**Maximum zone-centre phonon frequency without LO shift of H10C14SNO (P2_1/c) as a function of pressure**

The target is a maximum zone-centre phonon frequency without LO shift of 3247.1 cm⁻¹ for H10C14SNO (P2_1/c), within 2.0 cm⁻¹. I varied the pressure and calculated each setting with r2SCAN+D3(BJ) in the unnamed code. I can only run it at 0, 0.5, 1, 1.5 and 2 GPa.

The first run, at 1.5 GPa, gives 3258.8 cm⁻¹.

This is too high. I needed a second point to see the direction. At 2 GPa I get 3270.5 cm⁻¹.

A straight line through the last two runs reaches the target at about 1.00 GPa. The nearest available setting is 1 GPa, which gives 3246.4 cm⁻¹.

That result meets the target within the tolerance. No further runs are needed.